# Search over biaxial strain in the (001) plane for a given mean nearest-neighbour distance of Ti3CN2 (C2/m)

For Ti3CN2 (C2/m), the mean nearest-neighbour distance depends on the biaxial strain in the (001) plane. Runs with GFN1-xTB in tblite 0.8.0 find the biaxial strain in the (001) plane that gives 2.073 Å, within 0.001 Å. Calculations can be done at -3, -2, -1 and 0 % and at no other setting.

Run 1 is at 0 %. It gives 2.081 Å. The value so far is too high. Since stretching a crystal usually moves its atoms apart, the next setting is −1 %. It gives 2.073 Å. This is close enough. The search stops.